Screening crystals that contain lead by minimum direct gap

We calculate the minimum direct gap of 9 crystals that contain lead one by one with r2SCAN+rVV10+SOC in the unnamed code until one reaches 1.064 eV within 0.080 eV. Previous calculations already determine the mean nearest-neighbour distance for every candidate, which the table summarises.

```
candidate   structure  mean nearest-neighbour distance (Å)
Zn4PbSe5          R3m                                 2.49
PbH9C3Cl       P2_1/m                                 1.28
ZnPbTeSe          R3m                                 2.68
ZnPbS2          P-6m2                                 2.45
PbSe             Cmcm                                 2.79
PbBi2Te2S2       R-3m                                 3.00
CdPbPF         P4/nmm                                 2.61
PbTiO3           P4mm                                 1.99
PbSb2O6         P-31m                                 2.06
```

For crystals that contain lead, earlier results link a larger mean nearest-neighbour distance to a mostly smaller minimum direct gap, and the search relies on this link. We calculate Zn4PbSe5 first and obtain 1.234 eV. To bring the result down, we take a crystal with a larger mean nearest-neighbour distance, namely CdPbPF at 2.61 Å. Its result is 1.149 eV. A linear estimate from the last two results places the target near a mean nearest-neighbour distance of 2.73 Å. The nearest remaining candidate is ZnPbTeSe (2.68 Å), which yields 0.898 eV. None of the untried candidates has a mean nearest-neighbour distance between 2.61 Å and 2.68 Å, the range in which the results so far and the search rule place the wanted crystal. The search therefore ends after three runs without finding it. The closest value belongs to CdPbPF, at 1.149 eV.